At which biaxial strain in the (0001) plane does the volume per atom of WSeS (P-6m2) reach 19.929 Å³, within 0.040 Å³? We answer this with r2SCAN+D3(BJ) calculations in the unnamed plane-wave code. Keep in mind that runs can be done at 0, +0.8, +1.6 and +2.4 % and nowhere in between.

At +0.8 %, the first result is 19.444 Å³. So far the result is too low. We know that stretching a crystal usually gives it more volume, so we move to +1.6 % and get 19.687 Å³. A linear estimate from the last two runs points to about +2.40 %, so we run at +2.4 %, the closest setting, and get 19.929 Å³. That is close enough to 19.929 Å³, so we stop.